The goal is a longitudinal speed of sound of 5.481 km/s, to within 0.080 km/s, among 10 crystals of space group P4/mmm that contain molybdenum. Candidates are calculated one after another with SevenNet-0 in SevenNet. Earlier calculations give the following mean nearest-neighbour distances for the candidates.

| candidate | mean nearest-neighbour distance (Å) |
|---|---|
| Co6WMo | 2.5414 |
| AlCo2Mo | 2.5231 |
| WMoO6 | 1.9251 |
| AlRu2Mo | 2.6471 |
| HfTa2NbMo4 | 2.8122 |
| NbMoSi4 | 2.6511 |
| NbMo3 | 2.7744 |
| TaW2Mo | 2.7771 |
| TaMoC2 | 2.2133 |
| CoCuMo2 | 2.6076 |

The mean nearest-neighbour distance serves as a guide here, since earlier results for crystals of space group P4/mmm that contain molybdenum show that a larger mean nearest-neighbour distance mostly comes with a lower longitudinal speed of sound.

WMoO6 comes first and gives 8.157 km/s.

The result is above the target. We move to a larger mean nearest-neighbour distance and take CoCuMo2 (2.6076 Å), which gives 6.006 km/s.

A straight line through the last two results gives a target mean nearest-neighbour distance of about 2.7742 Å. NbMo3, at 2.7744 Å, is the closest one left and yields 5.500 km/s.

This crystal is the one sought, and the search ends here.